For Ga3As2P (P3m1), the question is which thickness of a film with (11-20) faces brings the ionisation energy to 5.318 eV within 0.010 eV. Calculations with r2SCAN+D3(BJ) in GPAW were used to find out. All structures had first been relaxed with PBEsol, and these relaxed structures were then used for the calculations. Because the available runs cover just 3.9, 5.9, 7.9 and 9.9 Å, the question can only be answered to the resolution of these settings.

A first run was made at 7.9 Å, and the result is 5.359 eV. Since this is too high and a single run gives no direction, a second run followed at 3.9 Å, giving 5.599 eV. Since the last step went the wrong way, a run was made on the other side at 9.9 Å, giving 5.315 eV. Since this is within the tolerance, the search stopped at this point, having taken three runs.

For reference, every run is summarised in the following table in the order it was performed.

```
thickness (Å)  ionisation energy (eV)
7.9                             5.359
3.9                             5.599
9.9                             5.315
```